### Choosing the pressure at which BeSe (zinc blende) attains a required lattice parameter a

We want the pressure at which BeSe (zinc blende) has a lattice parameter a of 4.993 Å, within 0.010 Å. To find it, runs are made with r2SCAN in VASP. The choice of settings is limited to 0, 5, 10 and 20 GPa, and no further values can be calculated.

A first calculation at 0 GPa yields 5.167 Å.
So far the result is too high. Given that pressure usually shortens the lattice parameters, the setting on the side indicated is 5 GPa, and it yields 5.071 Å.
The last two points, joined by a straight line, reach the target at about 9.1 GPa. The closest available setting, 10 GPa, gives 4.993 Å.
This is within the tolerance of the target, and the search is complete.